We search 8 crystals of space group Cmc2_1 for a Young's modulus of 127.1 GPa, within 9.0 GPa, calculating one candidate at a time with PET-OMat-S in UPET 0.3.1.

Known from earlier work, the volume per atom of each candidate is shown below.

| candidate | volume per atom (Å³) |
|---|---|
| Al2InN3 | 12.2 |
| CrMo2N3 | 9.5 |
| Ag2GeTe3 | 32.3 |
| Pd3PtSi4 | 15.1 |
| Ag2SnTe3 | 34.5 |
| Pd3PtGe4 | 16.7 |
| Li2La2Si2Sn | 22.9 |
| Ag2SiTe3 | 31.3 |

Previous work on crystals of space group Cmc2_1 shows that their volumes per atom and Young's moduli mostly move in opposite directions, which guides the selection.

First comes Ag2SiTe3, whose Young's modulus is 34.4 GPa. This is too low, so a crystal with a smaller volume per atom is next: Pd3PtGe4, with 16.7 Å³. It gives 121.1 GPa. That settles the search: this crystal is the one wanted.